The question is which of 9 crystals of space group C2/m reaches a density of 2.072 g/cm³ within 0.300 g/cm³. Each candidate gets its own PBE calculation in VASP 6.6.1. Below are the candidates with their known mean atomic mass.

```
candidate  mean atomic mass (u)
Ti36H                     46.60
Cu                        63.55
Cl                        35.45
Na                        22.99
Be3Te2S                   52.38
Hf2TaN4                   84.85
SnAs2H4N2                 33.40
Cr                        52.00
ZrSb4S3                   84.31
```

For crystals of space group C2/m, earlier results suggest that the density is mostly higher when the mean atomic mass is higher. I pick the next candidate with this in mind.

My first calculation is for Cr. The result is 7.329 g/cm³. That is too high, so I take a crystal with a lower mean atomic mass: Na, with 22.99 u. It gives 1.028 g/cm³. Drawing a straight line through the two most recent results, the target corresponds to a mean atomic mass of roughly 27.80 u. Of the candidates left, SnAs2H4N2 (33.40 u) is nearest, and its result is 4.173 g/cm³. The search did not reach 2.072 g/cm³. Based on what I have computed and on the rule behind the search, the mean atomic mass should be somewhere between 22.99 u and 33.40 u. None of the untested candidates lies in that range. My closest result is 1.028 g/cm³, which I obtained for Na.